At which strain along [010] under uniaxial stress does the minimum direct gap of NbAlO4 (C2/m) reach 6.441 eV, within 0.006 eV? Calculations with evGW0@PBEsol in VASP answer this question. The crystal structures were relaxed with HSE06 before these calculations. For this search, the permitted settings are -0.75, 0, +0.75 and +1.5 % and no others.

The search begins at +1.5 %, which gives 6.396 eV. Because the opening run already used the outermost setting and came out too low, the search could move in one direction only. The next run used +0.75 %, with the result 6.439 eV. This lies within the tolerance, and the search ends here.